The question is which thickness of a film with (100) faces gives FeCo8 (I4/mmm) a mean nearest-neighbour distance of 2.385 Å, allowing 0.004 Å. It is settled by PBEsol calculations in the unnamed code. Runs exist for 3.7, 7.4, 11.1 and 14.8 Å only.

The first run, at 7.4 Å, gives 2.359 Å. This is too low. A single run does not show which way to go, so a second run is made at 14.8 Å. It gives 2.395 Å. The runs at 7.4 Å and 14.8 Å enclose the target. The next one, at 11.1 Å, returns 2.384 Å. That result meets the target of 2.385 Å within the tolerance, so no further runs are needed.